**A crystal with a chosen minimum direct gap among crystals of two elements**

The task is to find, among 12 crystals of two elements, a crystal whose minimum direct gap is 3.2 eV within 0.2 eV. Calculations with PBE0 in the unnamed code treat one candidate after another. A relaxation with PBE preceded these calculations and fixed the structures. Below, the mean atomic mass is listed for each candidate. These values are already known.

```
candidate         mean atomic mass (u)
FeF2 (rutile)                       31
GeO2 (rutile)                       35
SiO2 (rutile)                       20
MgS2 (R-3m)                         29
Al2O3 (C2/m)                        20
MgSe (rock salt)                    52
SnO2 (rutile)                       50
Si3N4 (P31c)                        20
NaCl (rock salt)                    29
Sn3N4 (P31c)                        59
InP (wurtzite)                      73
MgS (rock salt)                     28
```

Among crystals of two elements, a higher mean atomic mass has mostly gone with a smaller minimum direct gap in earlier results, and the search uses this.

1. The first candidate is Si3N4, with a minimum direct gap of 6.9 eV.
2. Too high. The next candidate should have a higher mean atomic mass, so we take SnO2 (50 u). Its result is 3.1 eV.

This crystal is therefore the one sought, and the search ends after two runs.